### Matching a desired work function within a set of films that contain antimony

The question here is which of 10 films that contain antimony has a work function of 4.145 eV, within 0.030 eV. The work function is calculated one candidate at a time with LDA in VASP 6.6.1. The following table lists the mean nearest-neighbour distance of each candidate, taken from earlier calculations.

```
candidate,crystal structure,film,mean nearest-neighbour distance (Å)
SnPbSb2(11-20),P-6m2,7.7 Å,2.911
Li2TaSbN4(010),C2/m,4.6 Å,2.022
MnSiSb2(11-20),P3m1,4.0 Å,2.634
Ga2SbP(11-20),R3m,6.1 Å,2.402
In3Bi2Sb(010),–,"9 Å, Bi at the surface",3.020
GdSb(001),rock salt,9.2 Å,3.022
ScNbCo2Sb2(11-20),R3m,6.3 Å,2.458
Sb4Te5Se(110),C2/m,10.7 Å,2.883
AlInSbN(11-20),R3m,5.8 Å,2.092
TaNbSb2(100),Imm2,7.3 Å,2.739
```

The choice of candidates is guided by earlier results for films that contain antimony, in which a larger mean nearest-neighbour distance mostly came with a smaller work function. Starting with MnSiSb2(11-20), we obtain a work function of 4.984 eV. Since the value is too high, the next candidate is GdSb(001), with a larger mean nearest-neighbour distance of 3.022 Å. Its result is 4.155 eV. It matches the target of 4.145 eV within the tolerance, and the search stops after two runs.